To find the biaxial strain in the (0001) plane giving SiGe (P-6m2) a mean nearest-neighbour distance of 2.412 Å (tolerance 0.002 Å), a series of PBE calculations was run in CP2K 2026.2. Only the settings -1.6, -0.8, 0, +0.8 and +1.6 % can be run.

The first run, at 0 %, gives 2.401 Å.

So far the value is too low. It is known that stretching a crystal usually moves its atoms apart. The next setting is therefore +1.6 %, which gives 2.417 Å.

A straight line through the last two runs reaches the target at about +1.10 %. The nearest available setting is +0.8 %, which gives 2.409 Å.

No setting satisfies the tolerance. The neighbouring settings +0.8 % and +1.6 % bracket the target of 2.412 Å, and of these +0.8 % comes closest, with 2.409 Å. Interpolating linearly between them places 2.412 Å at about +1.10 %.